At which share of Hf replaced by Nb does the lattice parameter c of HfB2 (P6/mmm) equal 3.4547 Å, within 0.0080 Å? Calculations with PBEsol in VASP 6.6.1 settle it. The search is limited to 0, 25, 50, 75 and 100 %. Runs cannot be made at any other setting.

First run: at 25 %, the value is 3.4144 Å. The value is too low. With only one run, the right direction is unclear. The second run, at 75 %, gives 3.3209 Å. A linear estimate from the last two runs points to about 3 %. The closest setting that can be used is 0 %. The result there is 3.4494 Å. This run at 0 % gives 3.4494 Å. That is close enough to 3.4547 Å. The search ends here.